# Setting the pressure to obtain a target lattice parameter c for CaTi2Pb2 (P4/nmm)

Using VASP and PBEsol, we look for the pressure at which the calculated lattice parameter c of CaTi2Pb2 (P4/nmm) equals 12.7010 Å, allowing a deviation of 0.0060 Å. The set of possible settings is fixed: runs can be made at 0, 2, 4 and 8 GPa, but not at any other value.

The first calculation, at 8 GPa, yields 12.6492 Å. Since the value is too low and pressure usually shortens the lattice parameters, there is no need to test settings on the other side. The next run, at 2 GPa, produces 12.7371 Å. Fitting a straight line through the last two runs, we expect the target at about 4.5 GPa, so the next run is at 4 GPa, the nearest possible setting. It gives 12.7024 Å. The result is within the accepted tolerance, so we can stop.